We searched 8 crystals of space group P2_1/c for a minimum direct gap of 3.832 eV (tolerance 0.100 eV), calculating one candidate after another with TASK in VASP 6.6.1. The crystal structures had been relaxed beforehand with HSE06+D3. The mean atomic mass is already known for each candidate:

| candidate | mean atomic mass (u) |
|---|---|
| H7C11N | 8.1 |
| H3SeC4 | 16.3 |
| H4C5 | 7.1 |
| H3CF | 6.8 |
| H3C4O | 8.4 |
| ZnH6C2 | 10.6 |
| H3C4S | 10.4 |
| TeH3C4 | 22.3 |

Among earlier results for crystals of space group P2_1/c, those with a higher mean atomic mass mostly have a smaller minimum direct gap, which guides the choice here. The search starts with H3C4O, giving 3.539 eV. Below the target, hence a lower mean atomic mass: H7C11N, with 8.1 u, gives 2.662 eV. With H7C11N the result drifted away from the target, against expectation from the mean atomic mass. So the mean atomic mass is not all that counts, and we went on. Since the value falls short, we chose H3CF, with a lower mean atomic mass of 6.8 u, and obtained 9.823 eV. A straight line through the last two results puts the target at a mean atomic mass of about 7.9 u. Of those left, H4C5 comes nearest (7.1 u), and it gives 3.824 eV. So this is the one, and the search is complete after four runs.